Search among films that contain tungsten for a given density of states near the Fermi level

The search covers 11 films that contain tungsten and looks for a density of states near the Fermi level of 0.452 states/eV per atom within 0.020 states/eV per atom. Each candidate is calculated in turn with PBEsol in the unnamed plane-wave code.

Earlier calculations give the mean nearest-neighbour distance of each candidate:

| candidate | crystal structure | film | mean nearest-neighbour distance (Å) |
|---|---|---|---|
| W2SiGe(11-20) | P-6m2 | 7.8 Å | 2.4881 |
| Nb2WCN2(010) | Amm2 | 4.4 Å | 2.0909 |
| TaWN2(010) | Cm | 7.6 Å | 1.9777 |
| Ta3W5Mo2(100) | – | 8 Å, Mo at the surface | 2.6624 |
| MnCo2WP2(100) | Pmn2_1 | 3.5 Å | 2.2996 |
| TaW(010) | P2/m | 15.9 Å | 2.7155 |
| YWO4(010) | Cmmm | 13.8 Å | 1.9962 |
| NbWO4(010) | Cmmm | 10.6 Å | 1.9552 |
| TiTaWC3(11-20) | P3m1 | 9.2 Å | 2.0938 |
| W6Mo(110) | C2/m | 4.3 Å | 2.4930 |
| TiWC2(11-20) | – | 8 Å, Ti at the surface | 2.0768 |

Earlier results for films that contain tungsten indicate that those with a larger mean nearest-neighbour distance mostly have a higher density of states near the Fermi level, and the search uses this.

First, W6Mo(110) is calculated. Its density of states near the Fermi level is 0.963 states/eV per atom. Next, with a smaller mean nearest-neighbour distance: NbWO4(010) (1.9552 Å), giving 0.451 states/eV per atom. With this crystal the target 0.452 states/eV per atom is met, and the search ends after two runs.